We want the pressure at which HfTiIr2Si4 (Pm) has a lattice parameter a of 4.665 Å, with a tolerance of 0.001 Å. Each run is an r2SCAN calculation in the unnamed plane-wave code. For this question, the set of allowed settings is fixed: 0, 1.5, 3, 4.5 and 6 GPa.

Starting at 3 GPa, the calculation gives 4.670 Å. At this point the result is too high. It is known that pressure usually shortens the lattice parameters. Applying this, the next setting is 4.5 GPa, and the run gives 4.665 Å. No further runs are needed, because this value is within the tolerance. In total, the search took two runs.